## Sn4Se3S5 (Cm): density against strain along [100] under uniaxial stress

This search varies the strain along [100] under uniaxial stress for Sn4Se3S5 (Cm). The target is a density of 4.912 g/cm³, give or take 0.004 g/cm³. The calculations use PBEsol in VASP. We can run at -1.6, -0.8, 0, +0.8 and +1.6 %. No other settings are possible.

A run at 0 % comes first. It gives 4.951 g/cm³.

The value so far is too high. We know that stretching a crystal usually lowers its density. This points to +1.6 % as the next setting. It gives 4.909 g/cm³.

The result lies within the tolerance. No further runs are needed.

Between the runs, the interpolated setting for exactly 4.912 g/cm³ is about +1.486 %.